My aim in this section is to find the thickness of a hydrogen-capped film with (001) faces at which Sn (diamond) attains a band gap of 0.585 eV, to within 0.050 eV. The calculations were done with PBEsol, using VASP. The available data are limited to the settings 4.9, 6.5, 8.2 and 9.8 Å.

At 6.5 Å, the starting point, the result is 1.157 eV. Being above the target, this result calls for a second run to establish the direction. At 9.8 Å I obtain 0.595 eV. This meets the target of 0.585 eV within the tolerance, which concludes the search.